The search covers 15 films that contain indium, with an ionisation energy of 4.74 eV, within 0.04 eV, as the aim. One candidate at a time is calculated with LDA in GPAW. All structures used here had previously been relaxed with PBEsol. For each candidate the band gap is known from earlier calculations and appears in the following table.

```
candidate              crystal structure                     film  band gap (eV)
InAuTe2(11-20)                      P3m1                    4.5 Å           1.41
InAlN2(110)                        I-42d                    6.6 Å           0.97
Al2InAsP2(11-20)                    P3m1                    8.0 Å           1.29
In2CS(11-20)                         R3m                    3.8 Å           1.12
GaIn2P3(100)                       I-4m2                    4.0 Å           1.41
Ga3InSb2AsP(010)                      Cm                    4.2 Å           1.32
GaInAsN(11-20)                         –   7 Å, As at the surface           0.19
InP(110)                     zinc blende                    8.3 Å           1.28
AlIn3N4(10-10)                         –  12 Å, Al at the surface           0.50
In3Sb2As(100)                      I-4m2                    9.1 Å           0.54
InCuSe2(11-20)                       R3m                    8.2 Å           0.28
LiInO2(11-20)                       R-3m                    9.5 Å           1.53
Al2Ga2In2As3P3(10-10)                  –    7 Å, P at the surface           1.17
LiInSe2(110)                       I-42d                    8.4 Å           1.74
ScInS2(11-20)                          –    7 Å, S at the surface           1.02
```

Earlier results for films that contain indium show that those with a larger band gap mostly have a higher ionisation energy. The choice of candidate follows this rule. The first candidate is InCuSe2(11-20), with an ionisation energy of 5.07 eV. Since the result is too high, GaInAsN(11-20) is taken next, with its smaller band gap of 0.19 eV. It gives 4.76 eV. The crystal sought is thus found, its value meeting the target of 4.74 eV within the tolerance.